### Dependence of the mean nearest-neighbour distance of TiSiC2 (P3m1) on the strain along [0001] under uniaxial stress

I looked for the strain along [0001] under uniaxial stress at which the mean nearest-neighbour distance of TiSiC2 (P3m1) reaches 1.9403 Å, within 0.0008 Å, by calculating it with PBE in Quantum ESPRESSO. Only -3, -2, -1 and 0 % can be used as settings.

The first run, at 0 %, gives 1.9460 Å. At this point the result was too high. It is known that stretching a crystal usually moves its atoms apart, so the next run used -1 % and gave 1.9401 Å. This falls within the tolerance, which ends the search after two runs. By interpolation between the runs, the value of exactly 1.9403 Å corresponds to roughly -0.97 %.